For Al2GaP2N (P3m1), we seek the pressure at which the lattice parameter c comes to 8.945 Å within 0.005 Å, using PBE calculations in VASP. Calculations are available only at 0, 1.5, 3 and 4.5 GPa, so the answer must be chosen from these settings.

In the first run, at 0 GPa, the value obtained is 9.014 Å. The value so far is too high. Since pressure usually shortens the lattice parameters, the next run uses 1.5 GPa, which gives 8.978 Å. The last two points, joined by a straight line, meet the target at roughly 2.9 GPa. The closest available setting is 3 GPa, with a result of 8.945 Å. With this result inside the tolerance, the search stops.

All runs discussed so far are collected in the following table in chronological order.

| pressure (GPa) | c (Å) |
|---|---|
| 0 | 9.014 |
| 1.5 | 8.978 |
| 3 | 8.945 |